A prescribed volume per atom for Mg2Zn5O7 (R3m) and the pressure required to reach it

For Mg2Zn5O7 (R3m), the pressure is sought at which the volume per atom amounts to 11.124 Å³, with a tolerance of 0.050 Å³. Calculations with r2SCAN in VASP serve to find it. The settings open to calculation are restricted to 0, 4, 8, 12 and 16 GPa.

At 0 GPa, the first run yields 11.854 Å³.

The value obtained so far is too high. Since pressure lowers the volume per atom, the next run is made at 4 GPa, which gives 11.546 Å³.

From a straight line through the two most recent results, the target is expected at about 9.5 GPa. At 8 GPa, the closest setting available, 11.280 Å³ is obtained.

A straight line drawn through the last two points meets the target at about 10.3 GPa. The next run is carried out at the nearest available setting, 12 GPa, with the result 11.039 Å³.

The target of 11.124 Å³ lies between the results for the neighbouring settings 8 GPa and 12 GPa, but neither result falls within the tolerance. The closest is obtained at 12 GPa, with 11.039 Å³. A linear interpolation between the two results reaches the target at about 10.6 GPa.